The question here is which of 16 crystals that contain silicon has a minimum direct gap of 2.81 eV, within 0.30 eV. We calculate the minimum direct gap one candidate at a time with G0W0@LDA in ABINIT. The crystal structures were relaxed beforehand with PBE, and these calculations start from those structures.

The table below gives the mean atomic mass of each candidate, which we know in advance.

```
candidate         structure  mean atomic mass (u)
SiO2               P4_2/mnm                    20
SiGeO4                 Cmmm                    27
SiSnC2                P-4m2                    43
MgSiN2                 P3m1                    20
SiGe            zinc blende                    50
Si3Sn                 P-4m2                    51
SiC                wurtzite                    20
HfSiO4                 Cmmm                    45
SiC             zinc blende                    20
SiGe2                  P3m1                    58
ZrPtSi         half-Heusler                   105
SiPbC2                P-4m2                    65
TiSiC2                P-4m2                    25
SiC2                   P3m1                    17
CaSiO3     cubic perovskite                    23
HfSiO4                F-43m                    45
```

Earlier results give a useful rule for crystals that contain silicon: where the mean atomic mass is higher, the minimum direct gap is mostly smaller. We let this guide the choice.

1. We begin with SiC (wurtzite). The calculation gives 4.97 eV.
2. The result exceeds the target, so a higher mean atomic mass is needed. SiSnC2 has 43 u and gives 2.67 eV.

This is the one, so we stop the search here.